Among 10 films with (010) faces that contain chlorine, we look for an electron affinity of 2.53 eV within 0.04 eV, calculating one candidate after another with PBEsol in GPAW. Below is the band gap of each candidate, as obtained in earlier calculations.

```
candidate        crystal structure                     film  band gap (eV)
Sr2Ca2H7Cl(010)                  –  14 Å, Cl at the surface          2.964
BaPCl(010)                      Cc                    4.7 Å          1.120
Li4BrCl3(010)                 C2/m                    3.6 Å          4.954
SrCl2(010)                    Pnnm                   13.3 Å          4.948
Sr2ICl3(010)                     –   13 Å, I at the surface          3.819
Ca2ClF3(010)                     –   7 Å, Cl at the surface          6.005
CaCl2(010)                    Pnnm                   12.8 Å          5.275
KNa2Cl3(010)                  Immm                   14.8 Å          4.949
Na2Ag3Cl5(010)                C2/m                    3.9 Å          2.673
Sr2BrCl3(010)                    –  13 Å, Br at the surface          4.498
```

Earlier results for films with (010) faces that contain chlorine show that those with a larger band gap mostly have a smaller electron affinity. This guides the choice of candidates.

Starting with Na2Ag3Cl5(010), we obtain 2.99 eV.

Too high. The next choice is Sr2ICl3(010), whose band gap of 3.819 eV is larger, and its result is 2.85 eV.

To bring the value down, the next candidate has a larger band gap. This is KNa2Cl3(010) at 4.949 eV, giving 1.49 eV.

The straight line through the last two results reaches the target at a band gap of about 4.085 eV. Next is Sr2BrCl3(010), whose band gap of 4.498 eV is nearest, and the result is 2.69 eV.

A straight line through the last two results puts the target at a band gap of about 4.558 eV. Of the remaining candidates, SrCl2(010) comes nearest (4.948 eV), and it gives 2.55 eV.

The result is close enough to 2.53 eV, and this crystal completes the search.